This section looks for the biaxial strain in the (0001) plane at which the mean nearest-neighbour distance of ZrCdB2O6 (R-3) is 1.559 Å, within 0.001 Å. All runs use MACE-MPA-0 in MACE. The accessible settings are limited to -1, 0, +1 and +2 %, and no intermediate values can be run.

At +2 %, the first run gives 1.568 Å. So far the result is too high, and stretching a crystal usually moves its atoms apart. This points to +1 % as the next setting, which yields 1.563 Å. Drawing a straight line through the last two results points to about +0.2 %. At 0 %, the nearest setting available, the result is 1.559 Å. This is within the tolerance of the target, and the search ends.